We want the band gap of In2AsP (Pmn2_1) to equal 0.333 eV, within 0.040 eV. The setting we vary is the share of In replaced by Ga. Each run is a PBEsol calculation in the unnamed plane-wave code. Keep in mind that only a few settings are available. They are 25, 50, 75 and 100 %.

At 25 %, the first calculation yields 0.000 eV. A result that is too low at the outermost setting leaves only one direction open. The subsequent run therefore used 50 %, for which the value was 0.339 eV. This is within the tolerance. So the search stops here.